## Finding the biaxial strain in the (0001) plane that gives HfMo5CN5 (P3m1) the wanted density

For HfMo5CN5 (P3m1), we search for the biaxial strain in the (0001) plane that gives a density of 10.12 g/cm³ within 0.01 g/cm³, calculating each setting with PET-MAD-S 1.6 in UPET. Keep in mind that calculations are available only at -2.25, -1.5, -0.75 and 0 %, so the answer has to be one of these settings.

Starting at 0 %, we find 9.83 g/cm³. So far the result is too low. Recall that stretching a crystal usually lowers its density. Following that, we try -1.5 % next and obtain 10.02 g/cm³. Drawing a straight line through the last two results, we expect the target at about -2.29 %. The nearest setting we can use is -2.25 %, and it gives 10.12 g/cm³. The result lies within the tolerance, and we are done.